This search varies the share of Be replaced by Zn for BeS (zinc blende) until its refractive index comes within 0.007 of 2.438. Each run uses PBE in VASP 6.6.1. Runs are possible only at 0, 25, 50, 75 and 100 %.

At 50 %, the first result is 2.365.

The value lies below the target, and a single point gives no direction. We therefore try 100 % and get 2.434. This meets the target of 2.438 within the tolerance, and the search stops.